A target effective electron mass among crystals that contain antimony

This section looks for a crystal among 9 crystals that contain antimony whose effective electron mass is 0.64 mₑ, within 0.01 mₑ. Candidates are calculated one after another with LDA in VASP.

The table below lists the band gap of each candidate, taken from earlier calculations.

```
candidate      structure  band gap (eV)
Ga3InSbP3            R3m           0.31
B6Sb5As             P3m1           0.66
Bi2Sb2Te2Se3S        R3m           0.34
Ba6Na2BiSbO12        R-3           2.22
InAlSb2            P-4m2           0.55
GaBSbP              P3m1           0.55
Al3Sb2As            Imm2           0.93
Al2SbAs              R3m           0.43
CuSbI4              P2/m           0.40
```

For crystals that contain antimony, earlier results suggest that the effective electron mass is mostly larger where the band gap is larger. Candidates are chosen with this in mind.

The first candidate is GaBSbP, and its effective electron mass comes out as 0.36 mₑ. That is too low, so a crystal with a larger band gap comes next: Al3Sb2As, with 0.93 eV. It gives 0.35 mₑ. Contrary to the rule of thumb, Al3Sb2As took the value further from the target. Clearly band gap does not decide everything, and the search continues. With the result too low, Ba6Na2BiSbO12 follows, having a larger band gap of 2.22 eV. It gives 0.65 mₑ. Here the search is complete. This is the crystal that matches 0.64 mₑ.